# Crystals with the Heusler structure that contain gold: looking for a chosen density of states near the Fermi level

I look for a density of states near the Fermi level of 0.353 states/eV per atom, within 0.010 states/eV per atom, among 15 crystals with the Heusler structure that contain gold. The calculations are done with PBE in VASP, one crystal at a time. For every candidate the mean atomic mass is known in advance, as the following table shows.

```
candidate	mean atomic mass (u)
ScAuHg2	160.78
Ni2AuSn	108.27
Ga2AuPd	110.71
AgAuHg2	176.50
YInAu2	149.42
LaAu2Sn	162.89
LiZn2Au	83.67
InAg2Au	131.88
Li2AgAu	79.68
Ga2AgAu	111.07
MnAlAu2	118.97
MgAg2Au	109.25
Zn2CuAu	97.82
ScAuPb2	164.08
LuInAu2	170.93
```

Earlier results for crystals with the Heusler structure that contain gold show that those with a higher mean atomic mass mostly have a higher density of states near the Fermi level. I use this to guide my choice.

For LiZn2Au, the first candidate, I find 0.258 states/eV per atom. The value falls short, so I look for a higher mean atomic mass and pick Zn2CuAu, at 97.82 u. Its result is 0.246 states/eV per atom. The rule of thumb does not hold for Zn2CuAu, whose result moved away from the target. Evidently the mean atomic mass is not everything. The search goes on. Since the value lies below the target, I choose a crystal with a higher mean atomic mass. This is MnAlAu2 (118.97 u), which gives 0.409 states/eV per atom. A linear estimate from the last two runs gives a mean atomic mass of about 111.70 u. The closest candidate still available is Ga2AgAu, at 111.07 u, and it comes out at 0.354 states/eV per atom. With 0.354 states/eV per atom, Ga2AgAu meets the target. I needed four runs to get there.